**Which of the films that contain phosphorus has the work function we want**

Among 14 films that contain phosphorus, I searched for one with a work function of 4.40 eV, within 0.08 eV. The calculations used PBE in the unnamed code, one candidate per run. Each candidate's mean nearest-neighbour distance is known from earlier calculations, as follows:

| candidate | crystal structure | film | mean nearest-neighbour distance (Å) |
|---|---|---|---|
| CoP2(010) | P2_1/c | 8.3 Å | 2.172 |
| Nb2AsP(010) | Imm2 | 5.1 Å | 2.518 |
| NiPb3P4(100) | I-42m | 5.9 Å | 2.400 |
| AlGa2P2N(010) | – | 12 Å, N at the surface | 2.152 |
| Ru2SbP(010) | Pmn2_1 | 19.4 Å | 2.442 |
| Ta3Nb3P2C4(10-10) | – | 8 Å, P at the surface | 2.260 |
| In2BSb2P(11-20) | P3m1 | 6.3 Å | 2.356 |
| Au2PbP2(110) | Cmcm | 9.5 Å | 2.427 |
| TaNbAsP(100) | Imm2 | 8.4 Å | 2.503 |
| Sr4In2PN(010) | Amm2 | 5.9 Å | 2.769 |
| Li2AuP(0001) | P6_3/mmc | 3.9 Å | 2.476 |
| W3PC2(11-20) | – | 9 Å, P at the surface | 2.112 |
| TaNb3AsP3(010) | Cm | 8.4 Å | 2.481 |
| GdPd2P2(100) | I4/mmm | 6.2 Å | 2.468 |

I went by a trend seen in earlier results for films that contain phosphorus. Those with a larger mean nearest-neighbour distance mostly have a smaller work function. Au2PbP2(110) came first. Its work function is 4.52 eV. The value is too high. Next came Ru2SbP(010), with a larger mean nearest-neighbour distance of 2.442 Å. That gives 4.35 eV. That settles it, after two runs in total.